This search looks for the pressure that brings the lattice parameter c of NbS (NiAs type) to 6.5305 Å within 0.0030 Å. All runs use HSE12s in the unnamed code. We can run the calculations at 0, 2.5, 5 and 7.5 GPa, and at no other settings.

At 2.5 GPa, the first result is 6.5624 Å. At present the value is too high. Physics tells us that pressure usually shortens the lattice parameters, so 7.5 GPa comes next. Its result is 6.5303 Å. The target is reached at 7.5 GPa, with 6.5303 Å. In total, two runs were needed. For exactly 6.5305 Å, the interpolated setting is about 7.47 GPa.